Using VASP with PBEsol, we search for the biaxial strain in the (001) plane that gives TiO2 (P4_2/mnm) a volume per atom of 10.09 Å³, accepting any result within 0.02 Å³ of this value. Runs are available at -3, -2, -1 and 0 % and at no other setting.

The first run, at 0 %, gives 10.35 Å³. As the current result is too high and stretching a crystal usually gives it more volume, the search continues on the side this indicates, with -2 %. That run gives 10.08 Å³. Since this falls inside the tolerance, the search ends, after two runs in total.